Searching crystals of space group P3m1 for a given Young's modulus

The search covers 11 crystals of space group P3m1 and seeks a Young's modulus of 315.8 GPa, within 9.0 GPa. Each step is one PET-OMAD-S calculation in UPET. From earlier calculations, the candidates have the following volumes per atom:

```json
[
  {"candidate": "Cd4TeSe2S", "volume per atom (Å³)": 28.7},
  {"candidate": "Hg3Te2S", "volume per atom (Å³)": 31.4},
  {"candidate": "BaGaSiH", "volume per atom (Å³)": 20.0},
  {"candidate": "ZrHf3Al2C2", "volume per atom (Å³)": 16.4},
  {"candidate": "Cu2TeS", "volume per atom (Å³)": 20.2},
  {"candidate": "YNbBe2SiGe", "volume per atom (Å³)": 14.9},
  {"candidate": "TiMoSiGe", "volume per atom (Å³)": 15.2},
  {"candidate": "Al2Ga3InP6", "volume per atom (Å³)": 21.1},
  {"candidate": "Pd4TeSe7", "volume per atom (Å³)": 19.7},
  {"candidate": "TaSi7C8", "volume per atom (Å³)": 10.8},
  {"candidate": "TaWMo3As5", "volume per atom (Å³)": 16.0}
]
```

Since earlier results for crystals of space group P3m1 mostly pair a larger volume per atom with a lower Young's modulus, the search is guided by the volume per atom.

1. The search starts with TiMoSiGe, which gives 174.2 GPa.
2. To raise the result, the next crystal has a smaller volume per atom: TaSi7C8, 10.8 Å³, giving 312.8 GPa.

The search is over: this is the crystal sought. Total: two runs.